The question is at which share of As replaced by Sb the lattice parameter a of AlAs (zinc blende) comes to 5.872 Å, within 0.020 Å. It is settled by PET-OMAD-S calculations run in UPET 0.3.1. Calculations are available at 0, 25, 50, 75 and 100 % and at no other settings.

At 75 % the result is 6.035 Å.

Too high, with no direction known from one run. Second run at 25 %: 5.800 Å.

The last two runs give a linear estimate of about 40 %. Nearest available: 50 %, with 5.918 Å.

No setting meets the target of 5.872 Å. The results of 25 % and 50 %, neighbouring settings, lie on either side of it, but neither is within the tolerance. Closest is 50 %, with 5.918 Å. A straight line between the two results reaches 5.872 Å at about 40 %.